# Search among crystals that contain silicon for a given band gap

A search is made among 13 crystals that contain silicon for a band gap of 4.5 eV, within 0.2 eV. One candidate at a time is calculated, with rSCAN in VASP 6.6.1. The crystal structures had been relaxed with a different method, PBE, before these calculations.

The candidates, with their known mean atomic mass:

```
candidate         mean atomic mass (u)
TiCoSi (Pnma)                     45.0
SiSe2 (P6_3/mmc)                  62.0
Si5Ge (P3m1)                      35.5
Si2GeC3 (Imm2)                    27.5
Ga2SiO5 (Pnma)                    30.9
ZrTiSi2O8 (P1)                    26.9
HfSiC2 (P3m1)                     57.6
ZnSiN2 (P2_1/c)                   30.4
Li2MgSi2O6 (R-3)                  17.3
YAlSi (Cmcm)                      48.0
BeSiN2 (I-42d)                    16.3
Si2GeO6 (C2)                      25.0
Cd2SiGeO6 (R3)                    42.2
```

Earlier results for crystals that contain silicon show that those with a higher mean atomic mass mostly have a smaller band gap. This was used to guide the choice.

ZnSiN2 is calculated first. Its band gap comes out as 3.4 eV. Too low. Next comes Si2GeO6, whose mean atomic mass is lower (25.0 u). Result: 5.2 eV. A linear estimate from the last two results places the target near a mean atomic mass of 27.1 u. The closest remaining candidate, ZrTiSi2O8 at 26.9 u, gives 4.6 eV. This crystal meets the target. The search was completed in three runs.